This memo describes a search for the strain along [010] under uniaxial stress at which NaCo5O3F5 (Cm) has a density of 4.648 g/cm³, with a tolerance of 0.006 g/cm³. The calculations use PBE in the unnamed plane-wave code. Only the following settings can be evaluated: -3, -1.5, 0, +1.5 and +3 %.

The first run, at -1.5 %, gives 4.678 g/cm³. At this stage the result is too high. It is known that stretching a crystal usually lowers its density. The search therefore moves to +1.5 %, where the value is 4.621 g/cm³. Using a linear estimate from the last two runs, the target lies at about +0.1 %. The nearest available setting, 0 %, gives 4.649 g/cm³. The result is close enough to the target, and the search stops after three runs.

For reference, the complete set of runs is tabulated below in the sequence in which they were carried out.

```
strain (%)	density (g/cm³)
-1.5	4.678
1.5	4.621
0	4.649
```